# Finding a target volume per atom for TaVC2 (I4_1/amd) by varying the strain along [100] under uniaxial stress

Our question is simple to state: what strain along [100] under uniaxial stress brings the volume per atom of TaVC2 (I4_1/amd) to 10.33 Å³, to within 0.01 Å³? Calculations with PET-OMat-S in UPET will tell us. Runs are available at -2, -1, 0, +1 and +2 % and at no other settings.

We start at 0 % and get 10.27 Å³. A value that is too low can be corrected with some basic physics: stretching a crystal usually gives it more volume. So we move to +2 %. This gives 10.39 Å³. A linear estimate from the last two runs points to about +1.0 %. The nearest setting available is +1 %, and there the result is 10.33 Å³. That is within the tolerance, and no further runs are needed.

It helps to collect all the runs in one place, so the table below gives them in the order they were made.

```
strain (%)  volume per atom (Å³)
0                          10.27
2                          10.39
1                          10.33
```